**A search among crystals that contain indium for a crystal with a given effective hole mass**

Which of 12 crystals that contain indium has an effective hole mass of 0.46 mₑ, within 0.04 mₑ? We answer this by calculating one candidate at a time with r2SCAN in VASP. The crystal structures had been relaxed with PBEsol before these calculations.

Earlier calculations already give the band gap for every candidate. These values are collected in the following table.

| candidate | structure | band gap (eV) |
|---|---|---|
| AlInSbP | P-4m2 | 0.5 |
| YSc2InN4 | R-3m | 1.1 |
| RbInBrCl | P4mm | 3.0 |
| GaIn2BN4 | Pm | 1.1 |
| AlGaInP3 | P3m1 | 1.6 |
| AlGaIn2S6 | R3 | 1.6 |
| GaInO3 | R3c | 2.4 |
| In2BrCl | Amm2 | 0.9 |
| Al5InN6 | P3m1 | 1.9 |
| Al5InP6 | Cm | 1.9 |
| Sc5InN6 | P2/m | 0.9 |
| Sc2AlInN4 | R3m | 1.5 |

Among crystals that contain indium, a larger band gap mostly goes with a larger effective hole mass, as earlier results show. We use this to choose which candidate to calculate. Run 1: In2BrCl, which gives 0.27 mₑ. Since we are below the target, we move to a larger band gap. YSc2InN4, at 1.1 eV, gives 0.42 mₑ. This value matches the target of 0.46 mₑ, so the crystal is the one sought, and we stop here.